Using PET-OMAD-S in UPET, we searched for the share of La replaced by Y at which the shear modulus of La (fcc) equalled 5 GPa within 1 GPa. Runs could be carried out only at 0, 25, 50, 75 and 100 %, so the search was restricted to these settings.

We began at 0 % and obtained 2 GPa.

With the first run at the end of the available range and its result too low, every remaining candidate lay on one side. We took 50 % next and obtained 11 GPa.

Treating the last two results as lying on a straight line gave an estimate of about 17 %, so the next run was made at 25 %, yielding 6 GPa.

The result was close enough to 5 GPa, within the tolerance, and the search stopped here.